Finding the biaxial strain in the (001) plane at which Mg10InTl (C2) reaches a target mean nearest-neighbour distance

Calculations with PET-MAD-S 1.6 in UPET are used to determine the biaxial strain in the (001) plane at which the mean nearest-neighbour distance of Mg10InTl (C2) equals 3.05 Å, within a tolerance of 0.01 Å. The setup permits calculations at -3.6, -2.4, -1.2 and 0 %, and no other values can be chosen.

A first calculation is made at 0 %. The result is 3.16 Å. Because the current value is too high and stretching a crystal usually moves its atoms apart, the setting is moved accordingly. The run at −2.4 % gives 3.08 Å.

The last two runs suggest, by a linear estimate, a setting of about −3.3 %. The closest one available is −3.6 %, and it yields 3.05 Å. This result lies within the tolerance of the target, and the search ends here.